# Matching a desired density across crystals of space group P-6m2

The aim is to identify one of 13 crystals of space group P-6m2 with a density of 14.8 g/cm³, accurate to 0.3 g/cm³, and PET-MAD-S 1.6 calculations in UPET 0.3.1 are carried out candidate by candidate. The table below gives the mean atomic mass of each candidate, which is known beforehand.

<table>
<tr><th>candidate</th><th>mean atomic mass (u)</th></tr>
<tr><td>Ta2WCN2</td><td>98</td></tr>
<tr><td>AlW6SiC4</td><td>101</td></tr>
<tr><td>Ti4AlSnC2</td><td>45</td></tr>
<tr><td>Y2AlAs3</td><td>72</td></tr>
<tr><td>Ta2Nb3C5</td><td>70</td></tr>
<tr><td>MgCdPF</td><td>47</td></tr>
<tr><td>Ni2SeS</td><td>57</td></tr>
<tr><td>InAlN2</td><td>42</td></tr>
<tr><td>ZrBeB</td><td>37</td></tr>
<tr><td>Mo2SbP</td><td>86</td></tr>
<tr><td>Hf2NbMoN4</td><td>75</td></tr>
<tr><td>VRuGe</td><td>75</td></tr>
<tr><td>SnBiF</td><td>116</td></tr>
</table>

Since earlier results for crystals of space group P-6m2 show that those with a higher mean atomic mass mostly have a higher density, the mean atomic mass of each candidate offered a guide to where its density would lie.

The search starts with Hf2NbMoN4, for which the calculation gives 11.5 g/cm³. Since the target is undershot, the next candidate is Ta2WCN2, whose mean atomic mass is higher at 98 u, and it returns 15.0 g/cm³. As this result meets the target within the tolerance, this crystal is the one being looked for, and the search was complete after two runs.